Target: a band gap of 1.519 eV, within 0.100 eV. Candidates: 9 films with (110) faces. Method: PBEsol in the unnamed code, one candidate at a time. Earlier calculations provide the mean nearest-neighbour distance for all candidates, as listed here.

| candidate | crystal structure | film | mean nearest-neighbour distance (Å) |
|---|---|---|---|
| Ti3Au2Pt(110) | – | 7 Å, Pt at the surface | 2.61 |
| SiS2(110) | I-42d | 13.6 Å | 2.10 |
| CdF2(110) | fluorite | 9.5 Å | 2.29 |
| In2Ge2O7(110) | C2/m | 15.7 Å | 1.83 |
| BSbO4(110) | I4_1/amd | 4.4 Å | 1.60 |
| ZrN(110) | rock salt | 9.7 Å | 2.20 |
| AuPd(110) | P4/mmm | 8.0 Å | 2.78 |
| GaN(110) | zinc blende | 11.1 Å | 1.91 |
| CoRu2Sn(110) | Heusler | 4.3 Å | 2.48 |

Earlier results for films with (110) faces show that those with a larger mean nearest-neighbour distance mostly have a smaller band gap. This guides the choice.

First candidate: In2Ge2O7(110). Result: 1.663 eV.

This is too high. So a crystal with a larger mean nearest-neighbour distance is next: GaN(110), with 1.91 Å. It gives 1.553 eV.

The search is complete. This is the crystal it was looking for.